The target is a minimum optical phonon frequency of 270 cm⁻¹ for ScAl3N4 (Pm-3m), within 1 cm⁻¹. To find the pressure that gives it, runs with r2SCAN in the unnamed code were made. Runs are restricted to 0, 4, 8 and 12 GPa, and no intermediate settings can be computed.

The search begins at 0 GPa, which gives 261 cm⁻¹. Because the opening run already used the outermost setting and came out too low, the search could move in one direction only. The next run used 4 GPa, with the result 266 cm⁻¹. The last two runs, joined by a straight line, point to about 7.2 GPa. Taking the nearest setting, 8 GPa, gives 270 cm⁻¹. That is close enough to 270 cm⁻¹, so the search stops after three runs.

In the table that follows, each run is given in the order in which it was performed.

| pressure (GPa) | min. optical phonon at Γ (cm⁻¹) |
|---|---|
| 0 | 261 |
| 4 | 266 |
| 8 | 270 |